We sought the share of Cd replaced by Mg at which the density of ZnCdO2 (P-4m2) reaches 5.414 g/cm³, within 0.090 g/cm³, using MACE-MPA-0 calculations in MACE 0.3.16. Within this study, runs can be made at 0, 33.3, 66.7 and 100 % and at no other setting.

We started at 0 %, which gives 5.998 g/cm³.

66.7 % was tried next, because the first run, made at the end of the range of settings, gave a value that was too high and left candidates on one side only. It gave 4.831 g/cm³.

A straight line through the last two runs reaches the target at about 33 %. The nearest available setting, 33.3 %, gives 5.444 g/cm³.

This lies within the tolerance, and the search for 5.414 g/cm³ ended after three runs.